Which of these 11 crystals of space group I-42d that contain selenium has a lattice parameter a of 5.32 Å, within 0.02 Å? We calculate the lattice parameter a one candidate at a time with HSE06 in the unnamed code. The table gives the known mean atomic mass of each candidate.

```
candidate  mean atomic mass (u)
GaCuSe2                    72.8
InAgSe2                    95.2
CuBSe2                     58.1
ScAgSe2                    77.7
SnSe2                      92.2
AlCuSe2                    62.1
TlAgSe2                   117.5
ScCuSe2                    66.6
AgBSe2                     69.2
GaAgSe2                    83.9
InCuSe2                    84.1
```

Earlier results for crystals of space group I-42d that contain selenium show that those with a higher mean atomic mass mostly have a larger lattice parameter a. We use this to guide the choice. Starting with ScCuSe2, we get a lattice parameter a of 5.76 Å. That is too high, so we moved to a crystal with a lower mean atomic mass: CuBSe2, at 58.1 u. It gives 5.32 Å. This crystal meets the target of 5.32 Å, which completes the search.